### Searching sheets that contain gallium for a wanted band gap

The aim is to find, among 11 sheets that contain gallium, one with a band gap of 2.2 eV, within 0.1 eV. We calculate the band gap for one candidate at a time with LDA in CP2K. Earlier calculations give the mean nearest-neighbour distance of each candidate, listed below.

| candidate | form | mean nearest-neighbour distance (Å) |
|---|---|---|
| Ga5InTe6 | 2 layers | 2.555 |
| ScGa2Sb3Te9 | single layer | 2.841 |
| GaSBr | single layer | 2.429 |
| Ga3Te2Se | 2 layers | 2.485 |
| AlGa2Se2S | single layer | 2.363 |
| GaTe | 3 layers | 2.527 |
| GaIn3Te4 | single layer | 2.697 |
| GaTlSe2 | single layer | 2.556 |
| Ga6SeS5 | single layer | 2.325 |
| GaInSb2Te6 | single layer | 2.852 |
| GaIn5S6 | single layer | 2.436 |

In earlier results for sheets that contain gallium, the ones with a larger mean nearest-neighbour distance have mostly had a smaller band gap. We use this to pick the next candidate.

1. First up is GaTlSe2. Its band gap comes out at 0.7 eV.
2. Since that is too low, we pick Ga6SeS5, whose mean nearest-neighbour distance is smaller at 2.325 Å. Its result is 2.2 eV.

This crystal is the one we were after, and the search ends.